**Which of the crystals that contain magnesium has the wanted effective hole mass**

We want a crystal with an effective hole mass of 0.572 mₑ, to within 0.090 mₑ, from a list of 11 crystals that contain magnesium. The calculations, with TPSS in VASP, go one candidate at a time. Here is the minimum direct gap for each candidate, as found in earlier calculations.

```
candidate    structure  minimum direct gap (eV)
MgSnAsP     I2_12_12_1                      1.0
Mg2HgSeS2         P3m1                      0.8
Mg3ZnTe4         P-43m                      2.1
MgSiO3             R3c                      5.6
MgPb2Se2S         P3m1                      0.8
Mg2AlAgSe4       I-42m                      2.0
KYMgN2           P-4m2                      1.6
MgCO3             R-3c                      5.8
Cs2Mg2SbP         P4mm                      1.2
CaMg2Bi2         P-3m1                      0.6
BaMg2Bi2         P-3m1                      0.7
```

Previous results for crystals that contain magnesium point to a pattern. Those with a larger minimum direct gap tend to have a larger effective hole mass, and this pattern steers the search.

For KYMgN2, tried first, the effective hole mass is 2.411 mₑ. Too high, so we move to a smaller minimum direct gap. The choice is CaMg2Bi2, whose minimum direct gap is 0.6 eV, and its result is 0.105 mₑ. Too low, so we move to a larger minimum direct gap. The choice is MgSnAsP, whose minimum direct gap is 1.0 eV, and its result is 0.225 mₑ. To bring the value up toward the target, we take Cs2Mg2SbP, with a larger minimum direct gap of 1.2 eV. Its result is 0.615 mₑ. This result is within the tolerance, and so this crystal is the answer to the search.